Using GPAW with PBEsol, we search for the strain along [001] under uniaxial stress at which the volume per atom of TaNb3As2P2 (Pmm2) equals 16.50 Å³ within 0.01 Å³. Calculations can only be run at the following settings: -1.2, 0, +1.2 and +2.4 %.

The first calculation is made at -1.2 % and gives 16.23 Å³. Our value is too low. It is known that stretching a crystal usually gives it more volume, so the search continues with +1.2 %. This gives 16.42 Å³. A straight line through the last two runs reaches the target at about +2.2 %. The nearest available setting is +2.4 %, which gives 16.50 Å³. That is within the tolerance, so the search finishes after three runs.